We look for the thickness of a film with (110) faces at which RuSi (CsCl type) has a surface energy of 1.770 J/m², within 0.004 J/m². The runs use PET-OMAD-S in UPET. The set of settings for which results can be obtained is limited to 4.2, 8.3, 12.5 and 16.6 Å.

Starting at 16.6 Å gives 1.760 J/m². The first run used a setting at one end of the range, and its value was too low. Only settings on one side remain, so the next run uses 8.3 Å. It gives 1.800 J/m². Target bracketed by 8.3 Å and 16.6 Å. Next run at 12.5 Å: 1.771 J/m². This meets the target 1.770 J/m² within the tolerance. The search ends, having taken three runs.